We want the band gap of HfO2 (Pbca) to be 3.94 eV, give or take 0.02 eV. The setting we change is the share of Hf replaced by Zr. Each run is an LDA calculation in Quantum ESPRESSO. The geometry of each crystal was relaxed earlier, using PBEsol. The calculations can be done at 0, 25, 50, 87.5 and 100 %. No other settings are available.

First run: at 87.5 %, we get 3.54 eV. The result is too low. To see which way to go, we need a second run. At 25 % we get 3.77 eV. We moved in the right direction but fell short. So we go on to 0 %. It gives 3.95 eV. Good, that is within the tolerance. No more runs are needed.

The table below lists all of these runs, in the order they were made.

| share replaced (%) | band gap (eV) |
|---|---|
| 87.5 | 3.54 |
| 25 | 3.77 |
| 0 | 3.95 |